Among 13 antimony-doped crystals, I look for one whose substitution energy is 4.111 eV within 0.300 eV. Each candidate gets its own PBEsol calculation in VASP 6.6.1.

I list below the known distance to the site's neighbours of the candidates, as obtained in earlier calculations.

\begin{tabular}{lrrr}
\hline
candidate & crystal structure & defect & mean distance to neighbours (Å) \\
\hline
Si2SnN4 & Pm & Sb-doped, cell of 28 atoms & 2.0382 \\
SiGe2SnO8 & Imm2 & Sb-doped, cell of 36 atoms & 2.0420 \\
Hf3Sn3N8 & R-3m & Sb-doped, cell of 28 atoms & 2.1538 \\
TaSn3Se8 & – & Sb-doped, sheet, cell of 24 atoms & 2.8012 \\
HfSnO4 & Cmmm & Sb-doped, cell of 24 atoms & 2.1017 \\
Te2S & C2 & Sb-doped, cell of 24 atoms & 2.5530 \\
FeSe3C & R-3c & Sb-doped, cell of 30 atoms & 2.5765 \\
SrSiO3 & cubic perovskite & Sb-doped, cell of 40 atoms & 2.0219 \\
SnS2 & I-42d & Sb-doped, cell of 30 atoms & 2.5081 \\
SiC & Cm & Sb-doped, cell of 32 atoms & 2.1823 \\
Y2Al3SiSn & Cm & Sb-doped, cell of 28 atoms & 2.9513 \\
Cs2AgBiBr6 & Fm-3m & Sb-doped, cell of 40 atoms & 2.7917 \\
ZrTiO4 & C2/m & Sb-doped, cell of 36 atoms & 2.0101 \\
\hline
\end{tabular}

For antimony-doped crystals, earlier results link a larger distance to the site's neighbours to a lower value of substitution energy in most cases. I pick candidates with this in mind.

The search begins with Sb-doped SrSiO3. Its substitution energy is 5.605 eV. That is too high, so I take a crystal with a larger distance to the site's neighbours next: Sb-doped SiC, whose distance to the site's neighbours is 2.1823 Å. It gives 4.039 eV. This is the crystal I was looking for, so the search ends here.